We look for the biaxial strain in the (0001) plane that brings the density of BN (P6_3/mmc) to 2.269 g/cm³ within 0.007 g/cm³, using rev-vdW-DF2 in VASP. Only -1.5, -0.75, 0, +0.75 and +1.5 % are available as settings for the runs.

The search begins at 0 %, which gives 2.307 g/cm³.

The current result is too high. We use the fact that stretching a crystal usually lowers its density and choose +1.5 % as the next setting. This run gives 2.234 g/cm³.

The linear estimate from the last two runs points to about +0.78 %. We run at +0.75 %, the closest available setting, and obtain 2.270 g/cm³.

That is close enough to the target 2.269 g/cm³, and the search ends. It takes three runs in total.

All runs from the steps above appear below, in the order of calculation.

| strain (%) | density (g/cm³) |
|---|---|
| 0 | 2.307 |
| 1.5 | 2.234 |
| 0.75 | 2.270 |